Dependence of the density of In2S3 (R-3c) on share of In replaced by Ga

To locate the share of In replaced by Ga that brings the density of In2S3 (R-3c) to 4.715 g/cm³ (tolerance 0.030 g/cm³), we carried out a series of PBE calculations with the unnamed plane-wave code. Calculations are available only at the following settings: 0, 25, 50, 75 and 100 %.

We began at 50 %, which yields 4.485 g/cm³. This is too low, and since the direction of change is not yet known, a second run was made at 0 %. It gives 4.720 g/cm³.

With the target of 4.715 g/cm³ reproduced within the tolerance, the search is complete. Interpolated between the runs, exactly 4.715 g/cm³ would be attained at roughly 1.1 %.